Which of the crystals that contain lanthanum comes closest to the wanted formation energy

This page tracks a search through 14 crystals that contain lanthanum for a formation energy of −3.3580 eV/atom within 0.1000 eV/atom, with each candidate calculated separately in SevenNet 0.13.0 at the SevenNet-0 level.

We start from the volume per atom of each candidate, which earlier calculations provide, as shown in the following table.

```
candidate    structure  volume per atom (Å³)
LaNi2P2         I4/mmm                  15.5
Ba3LaTa3O12        R3m                  14.4
La2ScAlO6       P4/mcc                  12.3
La2FeMoSi2       P-4m2                  21.6
LaCo2P2         I4/mmm                  16.0
LaCdCuPd         F-43m                  21.2
LaYSi2O7            C2                  14.1
LiLaZn4Ge4        P4mm                  19.6
LaLu2BiO6        P-3m1                  16.1
LaYAl2O6         P-3m1                  12.9
La4AlCuO8         C2/m                  13.9
La5YO9            P3m1                  16.2
LaY2AlO6        Cmc2_1                  14.2
LaCrGe3       P6_3/mmc                  19.3
```

To pick candidates, we rely on what earlier results for crystals that contain lanthanum show: those with a larger volume per atom mostly also have a higher formation energy.

A first calculation for La4AlCuO8 gives a formation energy of −2.9683 eV/atom.

The target lies below this value. The next crystal should have a smaller volume per atom, and LaYAl2O6, at 12.9 Å³, is chosen. Its result is −3.1813 eV/atom.

That is too high, so a crystal with a smaller volume per atom is next: La2ScAlO6, whose volume per atom is 12.3 Å³. It gives −3.4115 eV/atom.

Since the result agrees with the target value, −3.3580 eV/atom, within the tolerance, this is the crystal we wanted.